### Adjusting share of In replaced by Al in In2AsP (P-4m2) until the lattice parameter c matches the target

Target for In2AsP (P-4m2): a lattice parameter c of 5.603 Å, within 0.020 Å. I change the share of In replaced by Al and calculate each setting with SevenNet-l3i5 in SevenNet 0.13.0. For this, I am restricted to runs at 0, 25, 50, 75 and 100 %.

First setting tried: 0 %. Result: 6.091 Å. My starting point was already at the end of the range, and the result there was too high. That leaves only one direction to go, so the next run was 50 %, which gave 5.844 Å. The linear estimate from the last two runs is about 99 %. I used 100 %, the closest setting, and got 5.598 Å. Good enough: the result is within tolerance, and I made three runs in total.